The search looks for the share of Se replaced by S that brings the band gap of GeSe (single layer) to 1.68 eV within 0.03 eV, using PBE calculations in GPAW. Each run must use one of the following settings: 0, 25, 50, 75 and 100 %.

The first run, at 50 %, gives 1.31 eV.

The value is too low. With only one run the direction is unknown, so the next run probes 100 % and gives 1.66 eV. This is within the tolerance, so the search ends.